## Locating a crystal with a chosen band gap among crystals of space group P3m1 that contain oxygen

This protocol describes a search through 10 crystals of space group P3m1 that contain oxygen for a band gap of 2.257 eV, within 0.100 eV. The candidates are calculated one by one with Quantum ESPRESSO at the PBE level. Previous calculations provide the formation energy of all candidates, and we summarise them in the table that follows.

```json
[
  {"candidate": "Zn3GeO4", "formation energy (eV/atom)": -1.203},
  {"candidate": "ZnCd2CuO4", "formation energy (eV/atom)": -0.873},
  {"candidate": "Zn3CdO4", "formation energy (eV/atom)": -1.276},
  {"candidate": "CdCu2O3", "formation energy (eV/atom)": -0.526},
  {"candidate": "Li4S3O", "formation energy (eV/atom)": -1.012},
  {"candidate": "ZrTi3O8", "formation energy (eV/atom)": -3.073},
  {"candidate": "YScBi2O6", "formation energy (eV/atom)": -2.226},
  {"candidate": "SrLiLaHf3O9", "formation energy (eV/atom)": -3.246},
  {"candidate": "LaY2AlO6", "formation energy (eV/atom)": -3.059},
  {"candidate": "SrLiLaTi3O9", "formation energy (eV/atom)": -3.046}
]
```

Previous results for crystals of space group P3m1 that contain oxygen suggest a rule we can use here: a higher formation energy mostly comes with a smaller band gap. We pick candidates accordingly.

We start with LaY2AlO6 and obtain a band gap of 3.048 eV. Too high. The next candidate should have a higher formation energy, so we take YScBi2O6, whose formation energy is -2.226 eV/atom. Result: 1.960 eV. We are below the target and go to a lower formation energy: the calculation for SrLiLaTi3O9, with a formation energy of -3.046 eV/atom, yields 2.241 eV. This value matches the target of 2.257 eV, so the crystal is the one sought, and we stop here.